Finding the biaxial strain in its plane that gives Hf3Se2S4 (single layer) a chosen electron affinity

Using HSE06@PBE in GPAW 26.7.0, we determine the biaxial strain in its plane at which Hf3Se2S4 (single layer) attains an electron affinity of 4.687 eV, to within 0.009 eV. We use crystal structures that were previously relaxed with r2SCAN. We compute this quantity only at -1.5, -0.75, 0, +0.75 and +1.5 %.

The search begins at +1.5 %, which yields 4.537 eV. The search starts at one end of the range, where the value turns out too low. The remaining settings all lie on one side, and the run with 0 % returns 4.619 eV. A straight line through the last two runs reaches the target at about −1.24 %. The nearest available setting, −1.5 %, gives 4.705 eV. With the target between the values at −1.5 % and 0 %, the next run goes to −0.75 %. It yields 4.661 eV. The results for −1.5 % and −0.75 % enclose the target of 4.687 eV, but the available settings do not allow a closer approach. The nearest result comes from −1.5 % and equals 4.705 eV. Linear interpolation gives an estimate of about −1.19 % for the target.